### Looking through crystals of space group P1 for a given effective hole mass

The aim is to find, among 15 crystals of space group P1, a crystal whose effective hole mass is 1.691 mₑ within 0.060 mₑ. We calculate one candidate after another, using r2SCAN in VASP 6.6.1.

For each candidate, the band gap is available from previous calculations and is listed below.

```
candidate       band gap (eV)
Sn4Se5S3                  1.9
Li4AlGa3O8                4.4
Al3Ga5P4N4                0.8
Al2GaInSb4                0.7
Li4Al3GaO8                5.3
Zr3HfS8                   1.0
MgZnSiGeN4                3.5
MgZn3Cl8                  5.0
Si5Ge7P16                 0.5
Al4Ga2SbAs3P2             1.5
Cd2GeSnAsP3               0.7
Al3Ga2InSb6               0.9
Y2Sc4AlGaN8               1.0
Mg3Zn2Cd5Se4S6            1.8
CdHg5Se6                  1.1
```

To choose the next candidate, we rely on a trend seen in earlier results for crystals of space group P1: a larger band gap mostly comes with a larger effective hole mass.

Our first choice is Al4Ga2SbAs3P2. Its effective hole mass is 0.252 mₑ.

To bring the result up, we choose Li4AlGa3O8, whose band gap is larger at 4.4 eV. The calculation gives 1.306 mₑ.

The result is below the target, so we pick a crystal with a larger band gap. MgZn3Cl8, at 5.0 eV, gives 1.446 mₑ.

Since this falls short, the next candidate should have a larger band gap. We take Li4Al3GaO8, with 5.3 eV, and get 3.564 mₑ.

After four runs, the search stops without finding the crystal. The rule behind the search places its band gap between 5.0 eV and 5.3 eV, and no candidate left untried has a value there. The nearest we came was MgZn3Cl8, with 1.446 mₑ.